# How to find the biaxial strain in the (0001) plane that gives LiNbO2 (P6_3/mmc) a wanted band gap

At which biaxial strain in the (0001) plane does the band gap of LiNbO2 (P6_3/mmc) reach 1.57 eV, within 0.01 eV? We answer this with calculations using PBE in FLEUR MaX-R8.1. Runs are available at -1, -0.5, 0, +0.5 and +1 % and at no other settings.

We start at −1 % and get 1.70 eV. The value from the first run, made at the end of the range, is too high. The remaining settings all lie on one side, so 0 % comes next. It yields 1.63 eV. A linear estimate from the last two runs points to about +0.86 %. The nearest setting available is +1 %, and there the result is 1.57 eV. This result is close enough to the target, so the search stops after three runs.